Picking a crystal by its mean nearest-neighbour distance among crystals that contain cadmium

The task: find, among 11 crystals that contain cadmium, a crystal whose mean nearest-neighbour distance is 2.07 Å within 0.02 Å. We run PBE in VASP, one candidate at a time. The mean atomic mass of each candidate is already known and listed here.

| candidate | mean atomic mass (u) |
|---|---|
| VCdN2 (R-3m) | 47.84 |
| NbCdSb2 (P3m1) | 112.21 |
| ZnCd2HgTe4 (I-4) | 125.15 |
| CdPt3 (Cu3Au type) | 174.41 |
| MgZnCd2Te4 (Aem2) | 103.11 |
| Mg2Cd2TeSe3 (Cm) | 79.74 |
| Mg2Zn2Cd2SO5 (Cm) | 43.02 |
| Cd3CoSeS3 (Amm2) | 71.41 |
| Be2CdHgTe4 (P3m1) | 105.18 |
| Li4In2CdPd (R3m) | 59.53 |
| YCd4SbO4 (P4/mmm) | 72.43 |

The choice follows a trend seen for crystals that contain cadmium. Earlier results show that a higher mean atomic mass mostly comes with a larger mean nearest-neighbour distance.

Starting with NbCdSb2, we get 2.78 Å. Too high, which points to a lower mean atomic mass. Mg2Zn2Cd2SO5, at 43.02 u, gives 2.06 Å. That matches the target 2.07 Å within the tolerance, so this is the crystal we wanted.